The goal is to find the strain along [001] under uniaxial stress at which the volume per atom for GaIn2P3 (Imm2) comes to 24.386 Å³, within 0.010 Å³. I ran PET-OMat-S calculations in UPET at several settings. Runs are limited to -2.4, -1.6, -0.8 and 0 %, and no other settings are available.

At 0 %, the first calculation comes out at 24.451 Å³. As the value is too high and stretching a crystal usually gives it more volume, the search shifts to -1.6 %. That run gave 24.324 Å³. A straight line through the last two runs hits the target at about -0.82 %. The nearest setting available is -0.8 %, which gives 24.387 Å³. That sits within the tolerance of the target, so no further runs are needed. Total: three runs.